Identifying, among crystals of four elements, a crystal of given band gap

The aim is to identify, among 16 crystals of four elements, a crystal whose band gap is 2.614 eV within 0.100 eV. Candidates are calculated sequentially with HSE06@PBE, using GPAW 26.7.0. The calculations used structures previously relaxed with PBE.

The candidates and their known mean atomic mass are listed below.

```
candidate,mean atomic mass (u)
CsSnICl2 (P4/mmm),89.88
Al2Ga2InP5 (Cm),46.31
InAgMo2O8 (I-4),45.22
SrSn2PbO6 (I-42m),62.82
HfSi2SnO8 (P1),40.11
Sr2HfPbO6 (Pmm2),65.69
Li2BiSbO6 (R3),44.06
ZrMoH2O6 (R-3),28.52
NaLiN2O6 (R-3),15.39
GaInCdO4 (Imma),51.56
SiGe2Sn3N8 (Pm),45.82
YTaGe2O8 (I-4m2),45.26
Ca2MgMoO6 (I4/m),29.64
K2ReBr3Cl3 (R3m),67.83
Sr2ZrHfO6 (C2/m),54.09
AlGa5In2O12 (P1),39.86
```

Within crystals of four elements, earlier results associate a higher mean atomic mass mostly with a smaller band gap, which guides the choice.

The first calculation, for YTaGe2O8, gives 5.447 eV.

Since the value exceeds the target, the search moves to a higher mean atomic mass and takes CsSnICl2 (89.88 u). Its result is 0.884 eV.

Joining the two latest results by a straight line gives a mean atomic mass of roughly 72.96 u for the target. Among those left, K2ReBr3Cl3, with 67.83 u, lies nearest. Its result is 2.637 eV.

This lies within the tolerance, which identifies this crystal as the one sought.